For SiGe3 (P6_3mc), I look for the thickness of a hydrogen-capped film with (10-10) faces at which the ionisation energy comes to 4.667 eV, within 0.030 eV, using LDA in GPAW 26.7.0. I can run the calculations at 3.4, 6.8, 10.2 and 13.6 Å and at no other settings.

My first run is at 3.4 Å. It gives 4.987 eV. The first run was made at an extreme of the available settings, and the value obtained was too high. Only the settings on one side therefore remain, and 6.8 Å is taken next. It gives 4.666 eV. This lies within the tolerance, so I stop the search.